We look for a crystal with a substitution energy of 3.40 eV, give or take 0.10 eV, among 11 mercury-doped crystals. Each candidate is calculated in turn with PBE in VASP.

The candidates and their change in volume per atom, as known from earlier calculations, are these:

```json
[
  {"candidate": "Zn2Ag3", "crystal structure": "R-3m", "defect": "Hg-doped, cell of 35 atoms", "change in volume (%)": 1.40},
  {"candidate": "Al3GaAsP3", "crystal structure": "Pmm2", "defect": "Hg-doped, cell of 32 atoms", "change in volume (%)": 1.26},
  {"candidate": "Ti4AlGeC2", "crystal structure": "P-6m2", "defect": "Hg-doped, −1.2% biaxial strain in the (0001) plane, cell of 32 atoms", "change in volume (%)": 0.66},
  {"candidate": "AlIn5P6", "crystal structure": "Pm", "defect": "Hg-doped, cell of 24 atoms", "change in volume (%)": -0.24},
  {"candidate": "YAgO2", "crystal structure": "P6_3/mmc", "defect": "Hg-doped, +1.2% biaxial strain in the (0001) plane, cell of 32 atoms", "change in volume (%)": 1.18},
  {"candidate": "AlGa2In2Sb5", "crystal structure": "Cm", "defect": "Hg-doped, cell of 30 atoms", "change in volume (%)": -0.39},
  {"candidate": "Mg3Au", "crystal structure": "P6_3/mmc", "defect": "Hg-doped, cell of 32 atoms", "change in volume (%)": 0.98},
  {"candidate": "Al2GaSb3", "crystal structure": "P3m1", "defect": "Hg-doped, cell of 24 atoms", "change in volume (%)": 1.15},
  {"candidate": "Ba3Na2SrLi2H12", "crystal structure": "P-4m2", "defect": "Hg-doped, cell of 40 atoms", "change in volume (%)": 3.84},
  {"candidate": "InCuTe2", "crystal structure": "I-42d", "defect": "Hg-doped, cell of 32 atoms", "change in volume (%)": -0.46},
  {"candidate": "NaNO3", "crystal structure": "R-3c", "defect": "Hg-doped, cell of 40 atoms", "change in volume (%)": 3.89}
]
```

Earlier results suggest a useful rule for mercury-doped crystals: those with a larger change in volume per atom mostly have a higher substitution energy. The search followed this rule. For Hg-doped AlGa2In2Sb5, the first candidate, the calculated substitution energy is 0.67 eV. To bring the value up, we take Hg-doped Ba3Na2SrLi2H12, which has a larger change in volume per atom (3.84 %). This gives 3.37 eV. This is the crystal we were looking for, so the search ends here.